## Picking a crystal with a given density of states near the Fermi level from crystals that contain titanium

Using PBE in VASP, we calculate the density of states near the Fermi level of 13 crystals that contain titanium one by one until one comes within 0.030 states/eV per atom of 0.548 states/eV per atom. The table below lists the volume per atom for each candidate, as found in earlier calculations.

| candidate | structure | volume per atom (Å³) |
|---|---|---|
| Ti2GaSi | P6_3/mmc | 17.36 |
| TiGe2 | Fddd | 16.16 |
| Hf2TiNb2N5 | I4mm | 10.97 |
| Ti2NbGe6 | C222 | 16.22 |
| Ti2SiGe3 | Cm | 18.06 |
| ZrTi | CsCl type | 19.95 |
| TiNbSi2 | P4/mmm | 16.78 |
| TiWO4 | I-4m2 | 11.25 |
| Ti4CN | I-4m2 | 13.09 |
| TiAlN | P31m | 11.76 |
| SrHfTi2O6 | R32 | 11.95 |
| Ti3Al2W3 | R32 | 15.88 |
| TiNi3Ru3W | Pmm2 | 13.15 |

To choose among the candidates, we lean on earlier results for crystals that contain titanium. In those, a larger volume per atom mostly came with a higher density of states near the Fermi level.

1. Starting with TiAlN, we get 0.412 states/eV per atom.
2. That is too low. The next candidate, Ti4CN, has a larger volume per atom (13.09 Å³) and gives 0.545 states/eV per atom.

So this crystal matches within the tolerance, and the search stops here.